## Selecting a crystal by volume per atom from crystals of three elements

We search 8 crystals of three elements for a volume per atom of 11.3 Å³, within 0.4 Å³, running SevenNet-0+D3(BJ) in SevenNet on a single candidate at each step.

The table below lists the known mean atomic mass for every candidate.

| candidate | structure | mean atomic mass (u) |
|---|---|---|
| ZrPdGe | half-Heusler | 90.09 |
| Zr3HfO8 | Amm2 | 48.35 |
| CdHg5Se6 | Pm | 132.43 |
| LiTaO2 | P6_3/mmc | 54.97 |
| SrSnN2 | P4/nmm | 58.59 |
| H3OF | Pnma | 7.60 |
| Al2SiO5 | P-1 | 20.26 |
| PbTiO3 | P4mm | 60.61 |

The choice follows a trend in earlier results for crystals of three elements: where the mean atomic mass is higher, the volume per atom is mostly larger as well.

For the first candidate, CdHg5Se6, the calculation yields a volume per atom of 29.5 Å³.

Since the value is too high, the next choice is Al2SiO5, with a lower mean atomic mass of 20.26 u. The calculation returns 9.3 Å³.

To bring the result up toward the target, we choose a higher mean atomic mass: Zr3HfO8 with 48.35 u, giving 11.4 Å³.

This crystal is the one the search looks for, so the search ends here.